The task here is to find the biaxial strain in the (001) plane at which Rb2Se (antifluorite) has a minimum direct gap of 3.646 eV, allowing 0.008 eV either way. The calculations use G0W0@PBE in VASP. For the structures themselves I relied on a prior relaxation with r2SCAN. The settings at which I am able to carry out runs are -1.2, 0, +1.2 and +2.4 %.

The first run, at +1.2 %, gives 3.551 eV. Since the result lies below the target and one run says nothing about the direction, I add a run at -1.2 %, which gives 3.650 eV. That meets the tolerance, and the search is complete.